## Search for the biaxial strain in the (001) plane that gives CoNiW2 (Pmmm) the wanted Fermi velocity

Here the question is at what biaxial strain in the (001) plane the Fermi velocity of CoNiW2 (Pmmm) comes to 3.696 ×10⁵ m/s within 0.007 ×10⁵ m/s, and it is answered by PBE calculations run in VASP. At 0, +0.75, +1.5 and +2.25 %, and at no other setting, runs could be performed.

At +2.25 %, the initial value is 3.600 ×10⁵ m/s. Here the opening run sat at a limit of the range and came out too low. The search therefore turns to the remaining side, where +0.75 % gives 3.700 ×10⁵ m/s.

With this value inside the tolerance, the search is complete. Exactly 3.696 ×10⁵ m/s would correspond to about +0.810 %, as interpolation between the runs shows.